Goal: the biaxial strain in the (0001) plane where Sn2SeS3 (R-3m)'s maximum zone-centre phonon frequency without LO shift comes to 319 cm⁻¹, within 1 cm⁻¹. Calculations are done with r2SCAN in the unnamed plane-wave code. The available settings are -2.4, -1.2, 0, +1.2 and +2.4 %, and no others.

We begin at 0 % and get 312 cm⁻¹. This is below the target. With only one run, the direction is unclear. So we also run at +1.2 %. The result is 309 cm⁻¹.

A linear estimate from the last two runs gives about -2.8 %. The closest setting we can use is -2.4 %. The result is 319 cm⁻¹. That is close enough. The search took three runs.

Here are all the runs, in the order in which they were made.

```
strain (%)  max. phonon at Γ, no LO shift (cm⁻¹)
0                                            312
1.2                                          309
-2.4                                         319
```